I search 13 crystals of space group P3m1 for a band gap of 3.415 eV, within 0.090 eV. Each candidate gets its own HSE06@PBE calculation in GPAW 26.7.0. The geometries are those relaxed with PBEsol, a separate step with another method. For each candidate, the mean atomic mass is already known. The table gives it.

| candidate | mean atomic mass (u) |
|---|---|
| Zn3HgSe2S2 | 77 |
| B3BiSbAs | 73 |
| Mg2Zn3CdS6 | 46 |
| Mg3Zn2CdS6 | 42 |
| ZnCd7Te8 | 117 |
| CaZnCdSe3 | 76 |
| Zn2Pb2Te2SeS | 114 |
| Zn5HgTe5Se | 104 |
| AlGa7N8 | 39 |
| AlGa3Sb4 | 90 |
| MgPbSeS | 86 |
| Zn5PbTe5Se | 104 |
| YAuSO | 83 |

Among crystals of space group P3m1, a higher mean atomic mass mostly goes with a smaller band gap, according to earlier results. That guides which candidate I try.

For Zn2Pb2Te2SeS, the first candidate, the band gap comes out at 1.048 eV.

The value is too low. Next is Mg2Zn3CdS6, with a lower mean atomic mass of 46 u, and it gives 2.874 eV.

Too low, so I move to a lower mean atomic mass. AlGa7N8 has 39 u and comes out at 3.382 eV.

This meets the target 3.415 eV within the tolerance, and the search ends with this crystal.